The goal is a maximum atomic spin moment of 1.0 μB, within 0.1 μB. There are 13 films with (100) faces to choose from, and each is calculated with PBE in GPAW 26.7.0 only when needed. For each candidate, the mean nearest-neighbour distance was obtained in earlier calculations. The values are collected here.

```
candidate          crystal structure                     film  mean nearest-neighbour distance (Å)
MnCdTe2(100)                  Pmn2_1                    6.9 Å                               2.7174
Mn2GaSi(100)                  Pmn2_1                    3.8 Å                               2.4549
Mn2FeGe(100)                    Ama2                    8.3 Å                               2.4994
TiTaO4(100)                    I-4m2                    5.9 Å                               1.9180
Fe2As(100)                    P4/nmm                    9.2 Å                               2.4345
CrFeBP(100)                   Pmn2_1                    6.8 Å                               2.1228
Mn3Cr2Al5Ge5(100)                  –  10 Å, Cr at the surface                               2.5169
Mn2Al5(100)                   P4/mbm                    8.8 Å                               2.5895
VAl3(100)                     I4/mmm                    5.7 Å                               2.6646
TiVO4(100)                      Cmmm                    6.5 Å                               1.8368
Al2GaCo3(100)                      –   8 Å, Ga at the surface                               2.4455
MnGaGe(100)                   P4/nmm                    7.9 Å                               2.5051
TiRuO4(100)                     Cmmm                    6.5 Å                               1.8881
```

Among films with (100) faces, earlier results show that a larger mean nearest-neighbour distance mostly goes with a larger maximum atomic spin moment. We use this to choose the next candidate.

1. The first candidate is CrFeBP(100), with a maximum atomic spin moment of 2.1 μB.
2. That is too high, so the next candidate should have a smaller mean nearest-neighbour distance: TiVO4(100), with 1.8368 Å. It gives 1.0 μB.

Since the result lies within the tolerance, the search is over and this crystal is the one sought.